**Matching a wanted formation energy within crystals of space group F-43m**

Out of 9 crystals of space group F-43m, we want the one with a formation energy of 0.0976 eV/atom, within 0.0200 eV/atom. Candidates are calculated in turn with MS2, using VASP 6.6.1. The table shows the volume per atom of every candidate, taken from earlier calculations.

| candidate | volume per atom (Å³) |
|---|---|
| Mg2TlCd | 22.9 |
| RbNdMgHg | 34.3 |
| AlNiCuAg | 13.0 |
| KNdMgHg | 32.0 |
| AlCuAgPt | 14.4 |
| BaTiSnPbO6 | 13.1 |
| LiNdMgHg | 24.1 |
| NaNdMgHg | 26.7 |
| Mg2AlTl | 22.1 |

In earlier results for crystals of space group F-43m, the formation energy was mostly higher where the volume per atom was larger. This tells us which candidate to try next. The first calculation, for LiNdMgHg, gives a formation energy of -0.1680 eV/atom. Too low. We move to a larger volume per atom and take NaNdMgHg, with 26.7 Å³, which gives -0.0802 eV/atom. Drawing a line through the last two points, the target sits near a volume per atom of 32.0 Å³. KNdMgHg comes closest with 32.0 Å³ and gives 0.0953 eV/atom. The search stops with this crystal, since it is the one we were looking for.